At which share of Cu replaced by Pd does the lattice parameter b of Cu4Ag3Pt (Pmm2) reach 3.86 Å, within 0.01 Å? This is determined here through PBEsol calculations in VASP. The admissible settings are limited to 0, 6.25, 12.5 and 25 %.

At 6.25 %, the initial calculation yields 3.90 Å. Since the value is too high and the direction is not yet known, 12.5 % is tried next. The result is 3.86 Å. The target is thereby reached within the tolerance, which ends the search after a total of two runs.